The aim is to find, among 10 crystals that contain mercury, one with an effective electron mass of 0.045 mₑ to within 0.010 mₑ. I compute the effective electron mass for one candidate at a time using PBE in SIESTA. The geometries come from an earlier relaxation with r2SCAN, not from the method used for the properties.

Earlier calculations give the band gap for each candidate, as summarised below.

| candidate | band gap (eV) |
|---|---|
| Cd2HgSeS2 (Cm) | 0.51 |
| MgZnCd6Hg2Se10 (P1) | 0.53 |
| GaInHgSe4 (I-4) | 0.99 |
| In2HgSe4 (I-4) | 0.81 |
| AgHgAsTe3 (Cc) | 0.90 |
| Ga2HgSe4 (I-4) | 1.18 |
| AgHgAsS3 (Cc) | 1.33 |
| MgCd3HgSe5 (Cm) | 0.65 |
| ZnCd3HgSe5 (Cm) | 0.41 |
| GaIn3Hg2Se8 (C2) | 0.88 |

Among crystals that contain mercury, a larger band gap has mostly gone with a larger effective electron mass in earlier results, and I rely on this to choose among the candidates.

The first candidate is Cd2HgSeS2, for which I obtain 0.060 mₑ. The result exceeds the target. I therefore choose ZnCd3HgSe5, whose band gap is smaller at 0.41 eV, and obtain 0.044 mₑ. This crystal is the one sought, as its value is close enough to 0.045 mₑ to meet the tolerance.